Among 12 crystals that contain molybdenum, one with a formation energy of -0.3081 eV/atom is wanted. Results within 0.0200 eV/atom count as a match. The formation energy comes from PET-OMat-S calculations in UPET, done for one candidate after another. Earlier calculations provide the mean nearest-neighbour distance of all candidates. These values are listed below.

```
candidate	structure	mean nearest-neighbour distance (Å)
ZrMoN2	P312	2.23
ZrMo	CsCl type	2.89
Sc3MoN	Pm-3m	2.38
W5Mo	Cmmm	2.75
NdMo6Te8	R-3	2.76
ZrWMoC2	R3m	2.17
Cr4MoN5	P-6m2	2.05
MnAl9CdMo	P-6m2	2.64
Ta4Mo2SiCN4	Imm2	2.09
NbMo	R-3m	2.75
ZrFe3Mo3Sn6	Cmm2	2.78
ZrMoC	I4_1md	2.11
```

Earlier results for crystals that contain molybdenum show a trend. Those with a larger mean nearest-neighbour distance mostly have a higher formation energy. We use this to guide the choice.

The first crystal to be calculated is ZrWMoC2. It gives -0.2371 eV/atom.

This is too high. The next choice is ZrMoC, which has a smaller mean nearest-neighbour distance of 2.11 Å. Its result is -0.3065 eV/atom.

The target of -0.3081 eV/atom is met within the tolerance. The search over crystals took two runs.